To find out which strain along [100] under uniaxial stress brought the transverse strain of GeO2 (rutile) to -0.3 % (within 0.1 %), I did a series of calculations in SIESTA 5.4.2 with WC. Runs were possible at -1.6, -0.8, +0.8 and +1.6 % and at no other settings.

I started at -0.8 %, which gave 0.3 %. With the result too high, I used the fact that a crystal that is stretched in one direction usually shrinks across it to pick the side of the next step. +0.8 % gave -0.3 %. With that run inside the tolerance, the search was complete after two runs.